Which of 15 crystals that contain cadmium has a mean nearest-neighbour distance of 1.9827 Å, within 0.0300 Å? We calculated the mean nearest-neighbour distance with PBEsol in the unnamed code, one candidate at a time.

The known mean atomic mass of every candidate is listed below.

| candidate | mean atomic mass (u) |
|---|---|
| SrCd4 (I4/mmm) | 107 |
| Zn2Cd4Te5S (P1) | 104 |
| CdSnO2 (P4mm) | 66 |
| Ca2CdO3 (P-3m1) | 40 |
| YInCdO4 (R3m) | 54 |
| Na3Li3CdBr8 (C2/m) | 56 |
| Zn2Cd2TeS3 (Pm) | 72 |
| CdZnS2 (P3m1) | 60 |
| ZrCdO3 (R3c) | 50 |
| Cd2SiSnO6 (Fm-3m) | 47 |
| Mg2CdCo3O6 (R3) | 36 |
| Zn4Cd8Te4SeS7 (P1) | 82 |
| Mg2ZnCdO4 (C2/m) | 36 |
| TiCdCu2S4 (I-42m) | 52 |
| Ga2CdSe4 (I-4) | 81 |

We guided the choice by a trend seen in earlier results for crystals that contain cadmium. Those with a higher mean atomic mass mostly show a larger mean nearest-neighbour distance.

The first candidate is Zn2Cd2TeS3. Its mean nearest-neighbour distance is 2.4025 Å. The value is too high. The next candidate, Ca2CdO3, has a lower mean atomic mass of 40 u and gives 2.3580 Å. The result exceeds the target. Mg2CdCo3O6, with its lower mean atomic mass of 36 u, gives 1.9652 Å. It is therefore the crystal we were looking for. The search took three runs.